Identifying, among crystals of two elements, a crystal with a given minimum direct gap

Among 11 crystals of two elements, a crystal with a minimum direct gap of 0.75 eV, within 0.10 eV, was sought by calculating the minimum direct gap of one candidate after another with LDA in SIESTA 5.4.2. The atomic positions and cell shapes had been optimized beforehand with HSE06+D3.

The mean atomic mass of each candidate is already known and is listed in the following table.

```
candidate,structure,mean atomic mass (u)
RuO4,C2/c,33.01
InSe,P-6m2,96.90
Te2C,Pbcn,89.07
GaSe,P-6m2,74.35
SnS2,P2_1/c,60.94
BiSe2,C2/m,122.31
SiS2,P2_1/c,30.74
HfSe2,R-3m,112.14
H4C5,P2_1/c,7.12
As2Se3,C2/m,77.35
InSe,R3m,96.90
```

Among crystals of two elements, a higher mean atomic mass has in earlier results mostly gone with a smaller minimum direct gap, which served as a guide in choosing the next candidate. For HfSe2, the first crystal calculated, the minimum direct gap is 1.30 eV. This is too high, so a crystal with a higher mean atomic mass is taken next: BiSe2, with a mean atomic mass of 122.31 u. It gives 0.69 eV. The calculation for BiSe2 yields 0.69 eV, in agreement with the target of 0.75 eV.